## In search of the right pressure: the volume per atom of ZrO2 (P4_2/nmc)

The aim here is to find the pressure at which ZrO2 (P4_2/nmc) attains a volume per atom of 10.95 Å³, to within 0.08 Å³. The answer comes from calculations with PBE, run in the unnamed plane-wave code. Within this study, a crystal can be computed at -2, -1, 0, 0.9, 2.1, 4.5, 9, 15 and 30 GPa only.

The first run, at 0 GPa, gives 11.54 Å³. It is well established that pressure lowers the volume per atom. As the current result was too high, the setting 2.1 GPa was the sensible next choice, and it returned 11.40 Å³.

A straight line through the previous two results meets the target at approximately 8.85 GPa. Running at the nearest available setting, 9 GPa, gives 10.99 Å³. With this result inside the tolerance, the search is complete after three runs.